**Crystals that contain tungsten with a specified shear modulus**

The task is to find, among 10 crystals that contain tungsten, one with a shear modulus within 5.00 GPa of 53.91 GPa. Each candidate requires a separate PET-OMat-S calculation in UPET.

Values of formation energy for the candidates, from earlier calculations:

| candidate | formation energy (eV/atom) |
|---|---|
| TaWMo2N4 (Amm2) | −0.5788 |
| Ta2PtW (P4/mmm) | −0.2807 |
| AlWN2 (P-3m1) | −0.6750 |
| Fe7Ni2W (Amm2) | 0.0337 |
| Fe5W3 (Im-3m) | 0.1448 |
| TiVW2N2 (C222) | −0.5990 |
| TiW2 (I4/mmm) | −0.0494 |
| TaNbWC3 (Imm2) | −0.3084 |
| VW4Si7Ge3 (Cm) | −0.2205 |
| VCr2WN2 (P4mm) | −0.4696 |

For crystals that contain tungsten, earlier results indicate that the shear modulus is mostly lower where the formation energy is higher. The search uses this as a guide. Calculation begins with TaWMo2N4, which gives 165.36 GPa. The value is above the target, which calls for a higher formation energy. TiW2, at −0.0494 eV/atom, gives 57.96 GPa. This is the crystal sought. The search is complete after two runs.